**Identifying, among crystals of space group I4/mmm that contain carbon, a crystal with a specified maximum zone-centre phonon frequency without LO shift**

Which of 9 crystals of space group I4/mmm that contain carbon has a maximum zone-centre phonon frequency without LO shift of 641.2 cm⁻¹, to within 3.0 cm⁻¹? To answer this, the maximum zone-centre phonon frequency without LO shift is calculated with r2SCAN in the unnamed plane-wave code for one candidate at a time.

Previous calculations supply the following values of the bulk modulus for the candidates.

| candidate | bulk modulus (GPa) |
|---|---|
| HfTa3C4 | 316.78 |
| Li2YB2C | 79.75 |
| Ti2MoCN2 | 308.76 |
| Ta3NbC4 | 333.24 |
| Ta2NbC3 | 329.15 |
| Zr2HfCN2 | 257.68 |
| Hf2Nb2C3 | 233.57 |
| HfTi2C3 | 249.47 |
| Nb2W2C3 | 295.37 |

Previous results for crystals of space group I4/mmm that contain carbon indicate that the maximum zone-centre phonon frequency without LO shift is mostly lower where the bulk modulus is higher. This relation informs the selection.

The search begins with HfTa3C4, whose maximum zone-centre phonon frequency without LO shift is calculated to be 648.0 cm⁻¹.

The result lies above the target. A candidate with a higher bulk modulus is therefore selected, namely Ta2NbC3, at 329.15 GPa, and its calculation yields 641.7 cm⁻¹.

The result matches the target of 641.2 cm⁻¹, so this crystal is the one sought.